## Tuning the density of Ba2TiNbO6 (P4/mmm) by biaxial strain in the (110) plane

This entry seeks the biaxial strain in the (110) plane at which Ba2TiNbO6 (P4/mmm) has a density of 6.39 g/cm³. A deviation of 0.02 g/cm³ is accepted. The runs use PET-OMAD-S in UPET 0.3.1. Each run must use one of the settings -2, -1, 0, +1 and +2 %.

A first calculation at +2 % yields 6.31 g/cm³. The result up to now is too low. The relevant fact is that stretching a crystal usually lowers its density. This points toward 0 %. At 0 % the value is 6.48 g/cm³. The last two runs define a straight line. It meets the target at about +1.1 %. At +1 %, the nearest setting, the value is 6.39 g/cm³. This is close enough to the target. No further runs are needed.